At what share of S replaced by Se does the mean nearest-neighbour distance of SnS2 (CdI2 type) reach 2.717 Å, to within 0.007 Å? In this example we answer that question with r2SCAN+D3(BJ) calculations in the unnamed code. You cannot pick any setting you like, though. A run can be carried out at 0, 12.5, 50, 87.5 and 100 % only.

Starting at 50 %, we obtain 2.622 Å. The value is too low, but with only one run we do not yet know which direction to take. A second run at 100 % gives 2.712 Å. The result is close enough to the target value of 2.717 Å, so no further runs are needed.